Among 11 films with (100) faces, we seek one with an electron affinity of 1.37 eV (within 0.10 eV). Candidates are calculated singly, with r2SCAN in the unnamed plane-wave code, until one meets this. Before these calculations, the structures were relaxed with PBE.

For each candidate, the band gap is already known from previous calculations. These values are collected below.

```
candidate,crystal structure,film,band gap (eV)
SiGe2Pb(100),Pmn2_1,8.4 Å,0.28
Sr2ZrHfO6(100),I4/m,5.8 Å,4.15
GaIn4As5(100),Imm2,8.6 Å,1.14
PdSeS(100),Pca2_1,8.8 Å,0.79
VO2(100),C2/m,5.7 Å,0.40
GaIn4Bi5(100),I-4m2,4.8 Å,0.70
Ge4Sn(100),C2/m,"6.1 Å, H-capped",1.34
SrTiO3(100),I4/mcm,5.6 Å,3.47
ZnSnN2(100),Pca2_1,5.9 Å,0.60
HfWO4(100),Pmn2_1,6.1 Å,0.35
CuAsS(100),Pnma,11.4 Å,0.35
```

Among films with (100) faces, a larger band gap has mostly gone together with a smaller electron affinity in earlier results, and this is used to choose among the candidates.

For the first candidate, ZnSnN2(100), the electron affinity comes out at 4.65 eV. Since the value exceeds the target, the next candidate should have a larger band gap. This is SrTiO3(100), at 3.47 eV, which yields 2.24 eV. The result is above the target. We therefore move to a larger band gap and take Sr2ZrHfO6(100) (4.15 eV), which gives 1.35 eV. This crystal meets the requirement, and the search is complete.